## Finding a crystal with a wanted minimum direct gap among crystals that contain selenium

The question was which of 9 crystals that contain selenium has a minimum direct gap of 0.68 eV, within 0.04 eV. The minimum direct gap had to be calculated with r2SCAN+rVV10 in the unnamed code for one candidate at a time. From earlier calculations, the mean nearest-neighbour distance of every candidate is already known. The values are as follows.

\begin{tabular}{lrr}
\hline
candidate & structure & mean nearest-neighbour distance (Å) \\
\hline
GaGeBi3Se7 & P3m1 & 2.781 \\
W3Te5Se & Cm & 2.639 \\
W4SeS7 & P3m1 & 2.418 \\
Mo2Te3Se & P3m1 & 2.661 \\
Pb3SeO6 & Cmcm & 1.961 \\
NaAgSe & P4/nmm & 2.836 \\
Sb4Te4SeS & P2/m & 2.956 \\
Ge2SnSe3S3 & P31m & 2.497 \\
WSe2 & P6\_3/mmc & 2.530 \\
\hline
\end{tabular}

For crystals that contain selenium, earlier results indicate that the minimum direct gap is mostly smaller where the mean nearest-neighbour distance is larger. The choice of candidates followed this.

The first candidate was WSe2, for which the minimum direct gap came out as 1.61 eV.

Since this exceeds the target, I turned to a crystal with a larger mean nearest-neighbour distance, namely Sb4Te4SeS (2.956 Å), and obtained 0.22 eV.

A straight line through the last two results puts the target at a mean nearest-neighbour distance of about 2.815 Å. Of the candidates left, NaAgSe comes nearest, at 2.836 Å, and it gave 0.52 eV.

The last two results, taken on a straight line, point to a mean nearest-neighbour distance of about 2.772 Å. With 2.781 Å, GaGeBi3Se7 comes nearest of the remaining candidates, and its result was 0.66 eV.

That result identifies the crystal I was looking for, and no further candidates were examined.